Crystals of space group Fmmm: locating a target density

Among 13 crystals of space group Fmmm, which has a density of 9.697 g/cm³, within 0.600 g/cm³? We calculate the density for one candidate after another with PBE in the unnamed plane-wave code.

The table lists the known mean atomic mass of every candidate.

```json
[
  {"candidate": "Os", "mean atomic mass (u)": 190.23},
  {"candidate": "Mo", "mean atomic mass (u)": 95.95},
  {"candidate": "Ca", "mean atomic mass (u)": 40.08},
  {"candidate": "S", "mean atomic mass (u)": 32.06},
  {"candidate": "Sb", "mean atomic mass (u)": 121.76},
  {"candidate": "Mg3SeS2", "mean atomic mass (u)": 36.00},
  {"candidate": "Fe", "mean atomic mass (u)": 55.84},
  {"candidate": "B", "mean atomic mass (u)": 10.81},
  {"candidate": "Ag", "mean atomic mass (u)": 107.87},
  {"candidate": "Na", "mean atomic mass (u)": 22.99},
  {"candidate": "Ba", "mean atomic mass (u)": 137.33},
  {"candidate": "Ta2W", "mean atomic mass (u)": 181.91},
  {"candidate": "Si2O", "mean atomic mass (u)": 24.06}
]
```

The choice is guided by a trend seen in earlier results for crystals of space group Fmmm: a higher mean atomic mass mostly comes with a higher density.

A first calculation, for Os, yields a density of 17.067 g/cm³. The value exceeds the target, so the choice moves to a lower mean atomic mass. Ag (107.87 u) gives 9.911 g/cm³. Since this agrees with the target 9.697 g/cm³, the crystal sought has been found.